For TiSnPb2O6 (Fm-3m), the question is which strain along [001] under uniaxial stress brings the band gap to 2.468 eV within 0.010 eV. Calculations with PBE in Quantum ESPRESSO 7.5 were used to find out. The calculations were limited to the settings 0, +1, +2 and +3 %. Any answer therefore refers to one of these values rather than to a point in between.

I started at +1 %, which gives 2.493 eV.

The result is too high, and a second point is needed to know which way to go. At 0 % the value is 2.557 eV.

This moved away from the target, so I went in the opposite direction to +2 %, which gives 2.433 eV.

No setting gave a result within the tolerance. The target of 2.468 eV lies between the results for +1 % and +2 %, which are neighbouring settings, but neither is close enough. The nearer of the two is +1 %, with 2.493 eV, and a straight line between the two results reaches the target at about +1.4 %.